**Finding the biaxial strain in the (001) plane at which ZrHf2NbO8 (Pmm2) has a desired mean nearest-neighbour distance**

Using VASP 6.6.1 with PBE, we searched for the biaxial strain in the (001) plane that brought the mean nearest-neighbour distance of ZrHf2NbO8 (Pmm2) to 2.0485 Å, within a tolerance of 0.0020 Å. Only the settings -1.5, -0.75, 0, +0.75 and +1.5 % were available for the calculations.

The starting point was 0 %, with a result of 2.0612 Å. It is known that stretching a crystal usually moves its atoms apart. As the current value was too high, -0.75 % was tried next and yielded 2.0535 Å. A linear estimate from the last two runs placed the target near -1.24 %. The run at -1.5 %, the closest available setting, yielded 2.0456 Å. The results for -1.5 % and -0.75 %, adjacent among the available settings, enclosed the target of 2.0485 Å, but both missed the tolerance. With 2.0456 Å, -1.5 % was the closer of the two. A linear estimate between them located the target near -1.22 %.